Goal: among 13 crystals that contain aluminium, one with a phonon-limited resistivity at 300 K of 31.81 μΩ cm, within 2.00 μΩ cm. The phonon-limited resistivity at 300 K is calculated per candidate with r2SCAN in the unnamed plane-wave code.

For each candidate the Drude plasma energy is already known from previous calculations, as shown below.

```
candidate	structure	Drude plasma energy (eV)
Al2CoIr	Heusler	4.1
TiAlCuIr	F-43m	3.9
Zr2AlSb3	P-4m2	3.8
TiAl2Ag	P-6m2	3.8
Al3NiPtRu	P4mm	5.3
Li2TiAl	Heusler	3.5
BaAlGa	P-6m2	2.9
Ti3AlB	Pm-3m	3.4
Al3NiRu2	Cmmm	5.0
AlCo2Si2	P-3m1	4.5
Zr3Al	Cu3Au type	3.8
Ti2AlW	P4/mmm	4.1
AlGaCo2	Heusler	4.0
```

Within crystals that contain aluminium, earlier results show that the phonon-limited resistivity at 300 K is mostly lower when the Drude plasma energy is higher. Candidates are chosen with this in mind. Starting with BaAlGa, we get 74.98 μΩ cm. Since the value is above the target, the next choice is Al2CoIr, whose Drude plasma energy is higher at 4.1 eV. The result is 4.45 μΩ cm. A straight line through the last two results puts the target at a Drude plasma energy of about 3.6 eV. Of those left, Li2TiAl comes nearest (3.5 eV), and it gives 54.09 μΩ cm. The result exceeds the target. We pick a crystal with a higher Drude plasma energy, AlGaCo2 at 4.0 eV, and obtain 4.91 μΩ cm. The result falls short of the target. We pick a crystal with a lower Drude plasma energy, Zr2AlSb3 at 3.8 eV, and obtain 30.91 μΩ cm. The result for Zr2AlSb3 is 30.91 μΩ cm. This meets the target, and the search is complete.